The aim is to find the pressure at which the density of SrCaHf2O6 (P4/mmm) comes to 7.22 g/cm³, within 0.02 g/cm³, using PBEsol calculations in ABINIT. The accessible settings are limited to 0, 2.5, 5 and 10 GPa, and no intermediate values can be run.

At 10 GPa, the first run gives 7.49 g/cm³. At this stage the value is too high. Given that pressure raises the density, 2.5 GPa is the setting to try next, and it gives 7.22 g/cm³. This meets the target of 7.22 g/cm³ within the tolerance, and no further runs are needed after two runs.